Among 16 crystals that contain sulfur, one with a band gap of 1.52 eV ± 0.10 eV is sought. Each candidate is calculated in turn, using PBE in PySCF. All crystal structures come from a prior relaxation with PBEsol.

The mean atomic mass of each candidate is already known:

| candidate | structure | mean atomic mass (u) |
|---|---|---|
| SrS | rock salt | 59.84 |
| Sn2SeS | Pmn2_1 | 87.11 |
| K5PS4Cl2 | Amm2 | 35.47 |
| Sr4S3O | Pm-3m | 57.83 |
| Ga2Ag2Te2SeS | P3m1 | 90.18 |
| Eu2TeS | P4/mmm | 115.90 |
| Sn2SeS | P2_1/m | 87.11 |
| Pb4SeS3 | Pm-3m | 125.49 |
| Eu4Te2SeS | P4/mmm | 121.76 |
| Cs2HgS2 | Pbam | 106.11 |
| Y2Nb2SeSN4 | P-6m2 | 53.07 |
| K2S | antifluorite | 36.75 |
| Zn2SeS | R3m | 60.45 |
| Sn3Se2S | Cmmm | 91.02 |
| IrSbS | Pca2_1 | 115.35 |
| Zr3HfS8 | P-43m | 59.05 |

Guide for the choice: in earlier results on crystals that contain sulfur, those with a higher mean atomic mass mostly had a smaller band gap.

Candidate 1, K2S: band gap 2.57 eV. A candidate with a higher mean atomic mass should bring the value down. The next one is Zn2SeS, whose mean atomic mass is 60.45 u, and it gives 1.55 eV. This crystal matches the target of 1.52 eV. The search ends after two runs.